To find the pressure at which Cs2NaAuCl6 (I4/mmm) has a band gap of 0.6 eV within 0.1 eV, runs at several settings are calculated with PBE+D3 in CP2K. Before these calculations, the structures were relaxed with a different method, PBE. Calculations are available only at 0, 1.5, 3 and 6 GPa.

At 0 GPa, the first calculation gives 1.1 eV. The search began at the end of the range of settings, where the result came out too high. This leaves settings on one side only. With 1.5 GPa the calculation gives 0.9 eV. By a linear estimate from the last two runs, the target lies at about 3.7 GPa. The closest setting that can be used is 3 GPa, and it gives 0.7 eV. Since the value is now within the tolerance, no further runs are needed. The search took three runs in all.